The question is at which biaxial strain in the (0001) plane the mean nearest-neighbour distance of VAlC2 (P3m1) reaches 1.9386 Å, within 0.0030 Å. I answer it with PET-OMAD-S calculations in UPET. I can run the calculations only at the following settings: -2, -1, 0, +1 and +2 %.

I start at 0 %. The result is 1.9686 Å.
The last run left the value too high. Given that stretching a crystal usually moves its atoms apart, the next setting should be −2 %. With it I get 1.9402 Å.
This is within the tolerance, so I stop here.